This search looked for a crystal among 13 crystals that contain rubidium whose volume per atom was 30.15 Å³ to within 1.00 Å³. Each candidate was calculated separately with PBE in VASP 6.6.1.

The table below gives the known mean atomic mass of each candidate.

```
candidate,structure,mean atomic mass (u)
RbH3,Amm2,22.12
RbSbS3,cubic perovskite,60.68
RbNbP2,P-3m1,60.08
RbZr2Si3,Cm,58.70
RbTlS,P-6m2,107.30
Rb2H3,R-3m,34.79
RbGeN,Cmcm,57.37
RbLa2Cl2,P6/mmm,86.84
RbIn,Fd-3m,100.14
RbAlH8N4,P4/n,12.61
RbGa3Te2,P4/mmm,91.64
RbNa,CsCl type,54.23
RbBr,P-3m1,82.69
```

Among crystals that contain rubidium, a higher mean atomic mass had mostly gone with a larger volume per atom in earlier results, and the choice was guided by this.

Starting with RbGa3Te2, the result was 36.73 Å³. To bring the value down toward the target, RbBr was taken next for its lower mean atomic mass of 82.69 u. The result was 43.28 Å³. Against the rule of thumb, the value for RbBr lay further from the target, so mean atomic mass was not all that counted. More candidates followed. To bring the value down toward the target, RbGeN was taken next for its lower mean atomic mass of 57.37 u. The result was 19.63 Å³. The last two results, joined by a straight line, suggested a mean atomic mass of about 68.63 u. The next run was therefore for RbSbS3, at 60.68 u, and gave 30.77 Å³. The tolerance was met with this crystal, and the search ended.